**Adjusting shear strain between [100] and [001] to reach a set minimum direct gap for BaSrZr2O6 (P4/mmm)**

The shear strain between [100] and [001] is sought at which BaSrZr2O6 (P4/mmm) has a minimum direct gap of 3.16 eV (tolerance 0.01 eV). Runs are done with PBEsol in Quantum ESPRESSO. Calculations are restricted to the settings 0, +1.8, +3.6 and +5.4 %.

At 0 %, the first calculation yields 3.29 eV. Setting +3.6 % was chosen next. The first run, at the end of the available range, had given a value above the target, which leaves only settings on one side. The run with +3.6 % gives 3.16 eV. That meets the target of 3.16 eV within the set tolerance, so no further runs are needed.